# Searching crystals that contain germanium for a chosen minimum direct gap

Among 13 crystals that contain germanium, we looked for one with a minimum direct gap of 0.666 eV, allowing 0.070 eV, and evaluated the candidates one by one with PBE in VASP 6.6.1. Before the calculations, the structures were relaxed with a different method, r2SCAN. The mean atomic mass, already known for every candidate, is listed below.

```
candidate     structure  mean atomic mass (u)
GeO2               Pbcn                  34.9
Li4Cd2GeSnS8         Pm                  43.8
SiGe               P3m1                  50.4
Ge4SnTe4Se           Cm                  99.9
Ge3SnTe4           C2/m                 105.9
Si3Ge11              Cm                  63.1
Si5Ge3               Cm                  44.8
SiGe              P-6m2                  50.4
Si3Ge5               Pm                  55.9
Si5Ge              Imm2                  35.5
Si3GeO8              C2                  23.7
Si3Ge2Sn           P3m1                  58.0
SiGe             P6_3mc                  50.4
```

Since crystals that contain germanium with a higher mean atomic mass have mostly shown a smaller minimum direct gap in earlier results, the candidates are chosen with this in mind. The search began with Ge4SnTe4Se, with a result of 0.510 eV. The result is under the target, so the next choice was Si3Ge11, with its lower mean atomic mass of 63.1 u. It gives 0.674 eV. The target, 0.666 eV, is thus matched within the tolerance, and the search ends with this crystal after two runs.